# Search for a target electron affinity among single layers

This section identifies which of 9 single layers has an electron affinity of 5.82 eV, within 0.07 eV. The electron affinity is calculated for one candidate at a time with PBE+SOC in GPAW. The geometries used here come from an earlier relaxation with PBE.

Values of band gap for the candidates, obtained in earlier calculations, are collected in the table below.

| candidate | band gap (eV) |
|---|---|
| Sb2Te3 | 0.350 |
| Sb2Se3 | 0.424 |
| WMoS4 | 1.538 |
| Sb2S3 | 0.610 |
| VReMo2S8 | 1.298 |
| GeSnSe4 | 0.283 |
| TiSnS4 | 0.263 |
| WMoSe2S2 | 1.390 |
| WMoSe4 | 1.274 |

For single layers, previous results show a smaller electron affinity in most cases where the band gap is larger. This relation directs the search. WMoS4 is taken first and gives 4.17 eV. A result below the target calls for a crystal with a smaller band gap. The next candidate, Sb2Te3 (0.350 eV), gives 4.61 eV. Since the result is too low, TiSnS4 is chosen next for its smaller band gap (0.263 eV). Its calculation yields 6.33 eV. A linear estimate from the last two results puts the target near a band gap of 0.289 eV. The nearest remaining candidate is GeSnSe4, at 0.283 eV, which yields 5.54 eV. The search ended without a match. The results so far and the rule that guided the search place the wanted crystal at a band gap between 0.263 eV and 0.283 eV, but none of the untried candidates lies in that range. The closest result was that of GeSnSe4, at 5.54 eV.